**BN (zinc blende): minimum direct gap as a function of pressure**

Which pressure gives BN (zinc blende) a minimum direct gap of 8.839 eV? The tolerance is 0.005 eV. Runs with PBEsol in VASP 6.6.1 settle this. Runs are available only at the following settings: 0, 2, 4, 6 and 8 GPa.

A first calculation at 0 GPa yields 8.790 eV. The first setting tried was the outermost one available. The value it produced was too low. Only one direction is left open. The next run uses 4 GPa and returns 8.838 eV. This is close enough to the target. No further runs are needed.